Which of 10 crystals of two elements has a volume per atom of 10.5 Å³, within 1.0 Å³? To answer this, the volume per atom is calculated for one candidate at a time with rPW86PBE in ABACUS.

For all candidates, the mean atomic mass is known already, as listed here.

```
candidate	structure	mean atomic mass (u)
NaCl	rock salt	29.22
CaF2	fluorite	26.02
InP	zinc blende	72.90
CdTe	zinc blende	120.00
SnSe2	CdI2 type	92.22
PbTe	rock salt	167.40
ZnSe	zinc blende	72.18
SiC	zinc blende	20.05
KCl	rock salt	37.27
CsBr	CsCl type	106.41
```

For crystals of two elements, earlier results indicate that the volume per atom is mostly larger where the mean atomic mass is higher. This trend guides the choice.

The search starts with KCl, whose volume per atom is found to be 31.2 Å³. This is too high, so a crystal with a lower mean atomic mass comes next: SiC, whose mean atomic mass is 20.05 u. It gives 10.8 Å³. Since its value falls within the tolerance, this crystal is the one sought.